### Which of the crystals of space group Fm-3m has the formation energy we want

Here we have 12 crystals of space group Fm-3m, and we want the one whose formation energy is −1.1285 eV/atom, give or take 0.0900 eV/atom. The formation energy of each candidate gets calculated with PBEsol in Quantum ESPRESSO, one after the other.

The table below lists the mean nearest-neighbour distance of each candidate, known from earlier calculations.

```
candidate	mean nearest-neighbour distance (Å)
Ca6Sb2AsN	2.66
Ba2ZrPbO6	2.26
Rb2SnI6	3.13
SrGe2PbO6	2.07
CaSc2GeO6	2.18
V3Al	2.59
Ba2SnPbO6	2.25
Sr2HfPbO6	2.22
Ba2ScNbO6	2.19
Cs2SeBrF6	2.31
Na2LiScF6	2.13
KHf2BiO6	2.21
```

Earlier results for crystals of space group Fm-3m show that those with a larger mean nearest-neighbour distance mostly have a higher formation energy, so we use that to choose. Our first calculation is for Ba2ZrPbO6, which comes to −2.5609 eV/atom. The result lies below the target. The next candidate therefore has a larger mean nearest-neighbour distance, namely Ca6Sb2AsN at 2.66 Å, and gives −1.0685 eV/atom. This is the crystal that meets −1.1285 eV/atom, and we stop.